# On the biaxial strain in the (001) plane required for a specified minimum direct gap in TaNbO5 (Cm)

At which biaxial strain in the (001) plane does the minimum direct gap of TaNbO5 (Cm) come to 3.48 eV, within a tolerance of 0.01 eV? Calculations with r2SCAN, carried out in VASP 6.6.1, are used to answer this. Runs were possible at -2.25, -1.5, -0.75 and 0 % only, and the discussion below is confined to these settings.

At 0 %, the initial calculation yields a value of 3.40 eV.

An extreme setting was chosen for the first run, and the result falls short of the target. Consequently the search is confined to one side of the range. The next run, at -0.75 %, returns 3.48 eV.

This is sufficiently close to the target value of 3.48 eV, and the search ends here.